**Matching a target volume per atom within crystals of space group R3m**

The task is to find, among 11 crystals of space group R3m, one with a volume per atom of 27.65 Å³ to within 0.70 Å³. I run PET-OMat-S in UPET 0.3.1 for one candidate after another. The mean atomic mass of all candidates is known beforehand. It is given in the following table.

```
candidate,mean atomic mass (u)
Li2Ta3MnO8,52.8
TiAl3Ni3W,61.1
GaIn6SbAs6,95.0
In3Au2Pd,140.8
In5Sb2As2P,99.8
Ge7Sn3,86.5
FeSbO3,45.1
Cd3Hg2Te5,137.6
Zn4CdS5,53.4
Al2CoCu,44.1
Ga4InP5,54.9
```

The choice follows what earlier results show for crystals of space group R3m, namely that the volume per atom tends to rise with the mean atomic mass. The search begins with FeSbO3. Its volume per atom is 13.79 Å³. The result is below the target. Next is In5Sb2As2P, with a higher mean atomic mass of 99.8 u, which gives 31.71 Å³. A straight line through the last two results puts the target at a mean atomic mass of about 87.4 u. Of the candidates left, Ge7Sn3 comes nearest, with 86.5 u, and it gives 27.70 Å³. With this crystal the search is complete after three runs.